**Which of the crystals that contain nickel has the wanted mean nearest-neighbour distance**

The target is a mean nearest-neighbour distance of 2.46 Å, with a tolerance of 0.01 Å. The candidates are 10 crystals that contain nickel. The mean nearest-neighbour distance comes from PBEsol calculations in VASP 6.6.1, one crystal at a time.

The table below gives the known mean atomic mass of every candidate.

| candidate | structure | mean atomic mass (u) |
|---|---|---|
| Co6Ni5Ru3 | P3m1 | 68 |
| Li2HfNiS4 | P2/m | 47 |
| Fe2Co2Ni | I4mm | 58 |
| MgTi2NiO6 | R3 | 27 |
| Zr2NiPtSi4 | Pm | 69 |
| Zr4NiPt3Ge4 | R3m | 108 |
| Al5CoNi2Rh2 | C2/m | 52 |
| FeCo2Ni4Pd | P-4m2 | 64 |
| Al2Ni9Ge | P-3m1 | 55 |
| MnNi6Pd5 | P4/mmm | 78 |

For crystals that contain nickel, the mean atomic mass and the mean nearest-neighbour distance mostly rise together. Earlier results show this. The choice of the next candidate follows it.

First candidate: MgTi2NiO6, with a mean nearest-neighbour distance of 1.90 Å. Too low. MnNi6Pd5 is chosen next for its higher mean atomic mass of 78 u. The result is 2.56 Å. The last two points, joined by a straight line, reach the target near a mean atomic mass of 70 u. Zr2NiPtSi4 is the nearest candidate left (69 u). It gives 2.49 Å. A linear estimate from the last two results gives a mean atomic mass of about 65 u. The closest remaining candidate is FeCo2Ni4Pd, at 64 u. The result is 2.46 Å. The search ends with this crystal, after four runs. Its result is within the tolerance.